### Selecting from crystals of 5 elements by band gap

Using the unnamed code with r2SCAN0, candidates from 8 crystals of 5 elements are calculated one by one until one has a band gap of 2.567 eV within 0.070 eV.

The mean nearest-neighbour distance of each candidate is known from earlier calculations, as listed below.

| candidate | mean nearest-neighbour distance (Å) |
|---|---|
| ZnCu2SnSe3S (Cm) | 2.3704 |
| ZnAu2SnSe3S (Cm) | 2.4302 |
| ZnCuAgSiS4 (I-4) | 2.2351 |
| ZnCuAgSnS4 (I-4) | 2.3639 |
| TiZnCuAgS4 (I-4) | 2.3205 |
| ZnAg2SnSe3S (Cm) | 2.4542 |
| ZnCuAgGeS4 (I-4) | 2.2911 |
| SrCaTiPtO6 (I-4) | 2.0465 |

Among crystals of 5 elements, earlier results show that a larger mean nearest-neighbour distance mostly goes with a smaller band gap, and the choice follows this.

Starting with ZnCu2SnSe3S gives 1.745 eV.

Since the result falls short of the target, ZnCuAgSiS4 follows, with a smaller mean nearest-neighbour distance of 2.2351 Å, and yields 3.416 eV.

Drawing a straight line through the last two points suggests a mean nearest-neighbour distance of roughly 2.3038 Å, so ZnCuAgGeS4 (2.2911 Å) is next. It gives 2.617 eV.

This crystal is the one sought, matching 2.567 eV. The search ends after three runs.